## Tuning the band gap of GeSnO4 (I4_1md) by share of Ge replaced by Si

At which share of Ge replaced by Si does the band gap of GeSnO4 (I4_1md) come to 0.88 eV, within 0.05 eV? We answer this with PBE calculations in VASP 6.6.1. Runs are available at 0, 25, 50, 75 and 100 % and at no other setting.

The search begins at 75 %, which gives 1.71 eV. This is too high, and one run does not show which way to go, so we try 25 % next. It gives 1.03 eV. The last step goes the right way but not far enough, so we continue to 0 %. It gives 0.76 eV. No available setting meets the tolerance. The neighbouring settings 0 % and 25 % bracket the target of 0.88 eV, yet both miss it. Of the two, 0 % comes closest at 0.76 eV. Linear interpolation places the target at about 11 %.